Which biaxial strain in the (0001) plane brings the volume per atom of SrPtSb (P-6m2) to 26.219 Å³, within 0.020 Å³? The answer is sought with PBEsol in the unnamed plane-wave code. Calculations are available only at the following settings: -0.75, 0, +0.75 and +1.5 %.

We start at 0 % and obtain 26.102 Å³. The value so far is too low. Since stretching a crystal usually gives it more volume, the next run moves to +0.75 %, which gives 26.206 Å³. This lies within the tolerance of the target, so the search ends after two runs.